Setting the mean nearest-neighbour distance of ZnHgS2 (R3m) by biaxial strain in the (11-20) plane

This memo tracks a search on ZnHgS2 (R3m). The biaxial strain in the (11-20) plane is varied until the mean nearest-neighbour distance is 2.4086 Å within 0.0020 Å. All runs use PBE in CP2K. Results can be obtained only for -2.4, -1.6, -0.8 and 0 %.

Run 1 at −2.4 % gives 2.3923 Å. It is known that stretching a crystal usually moves its atoms apart. The value is too low, so −0.8 % is the next setting. It gives 2.4125 Å.

The results at −2.4 % and −0.8 % bracket the target. We run at −1.6 %. Result: 2.4021 Å. No setting meets the tolerance. The target 2.4086 Å lies between the results for −1.6 % and −0.8 %, two neighbouring settings. Neither is close enough. The nearest is −0.8 %, with 2.4125 Å. A straight line between the two results reaches the target at about −1.10 %.